# A target maximum zone-centre phonon frequency without LO shift among crystals of two elements

Among 12 crystals of two elements, we look for a maximum zone-centre phonon frequency without LO shift of 306 cm⁻¹ within 30 cm⁻¹, computing each candidate with PBE in the unnamed code. Before the search starts, we list the volume per atom of each candidate from earlier calculations.

\begin{tabular}{lrr}
\hline
candidate & structure & volume per atom (Å³) \\
\hline
In2O3 & R-3c & 13.24 \\
LiAl & Fd-3m & 16.05 \\
CaO2 & I4/mmm & 12.80 \\
MgIn3 & P4/mmm & 25.65 \\
SnC & wurtzite & 16.41 \\
Li3Mg & P6\_3/mmc & 20.22 \\
NbAl5 & P6\_322 & 16.38 \\
W2Mo5 & C2/m & 15.89 \\
MnSe & NiAs type & 19.14 \\
VH & rock salt & 7.67 \\
TaW3 & R-3m & 16.54 \\
AlCu & R-3m & 13.79 \\
\hline
\end{tabular}

Among crystals of two elements, a larger volume per atom has mostly gone together with a lower maximum zone-centre phonon frequency without LO shift in earlier results, and the search makes use of this.

For W2Mo5, the first candidate, we obtain a maximum zone-centre phonon frequency without LO shift of 244 cm⁻¹.

This is too low, so we take a crystal with a smaller volume per atom next: AlCu, whose volume per atom is 13.79 Å³. It gives 294 cm⁻¹.

This crystal matches the target of 306 cm⁻¹, and the search stops after two runs.